**Solution: choosing the pressure that gives BPO4 (I-4) its wanted elastic constant C11**

The task is to find the pressure at which BPO4 (I-4) has an elastic constant C11 of 171.7 GPa, within 3.0 GPa. The runs use PBEsol in Quantum ESPRESSO. The setting must be one of 0, 4, 8 and 16 GPa, as no other runs are possible.

The first run, at 0 GPa, gives 144.5 GPa. Result of the first run: too low, at an extreme setting. That leaves the settings on one side only. Next: 4 GPa, which gives 156.9 GPa. From the last two runs, a linear estimate gives about 8.8 GPa. Of the settings available, 8 GPa is nearest: 171.9 GPa. Here the result meets the target of 171.7 GPa within the tolerance, and the search is finished.